Among 14 crystals of three elements, we searched for one with a minimum optical phonon frequency of 229.9 cm⁻¹ to within 6.0 cm⁻¹. Each candidate was calculated in turn with r2SCAN+rVV10 as implemented in VASP.

Earlier calculations provide the bulk modulus for every candidate. These values are given in the following table.

```
candidate  structure  bulk modulus (GPa)
HfSiC2         P-4m2              181.06
Hf2Se3S         P3m1               36.31
In3As2P        I-4m2               63.29
Hf3Se5S         P3m1               36.05
HfSeS           P3m1               37.22
SiGeSn2        P-4m2               62.34
GeSeS           P3m1               40.96
TiSnSe4         P3m1               34.60
Al3As2P        I-4m2               82.70
HfSnS4         P-3m1               38.17
Au4BrN         P-43m               76.09
WMoO4          P-6m2              117.45
MoTeS            R3m               51.14
Al3AsP2         P3m1               87.34
```

The search is guided by a trend seen in earlier results for crystals of three elements. In these, a higher bulk modulus is mostly accompanied by a higher minimum optical phonon frequency. Au4BrN was calculated first and gave a minimum optical phonon frequency of 29.2 cm⁻¹. The last result fell short of the target. We therefore moved to a higher bulk modulus and calculated HfSiC2 (181.06 GPa), obtaining 225.9 cm⁻¹. The target was reached with HfSiC2, at 225.9 cm⁻¹.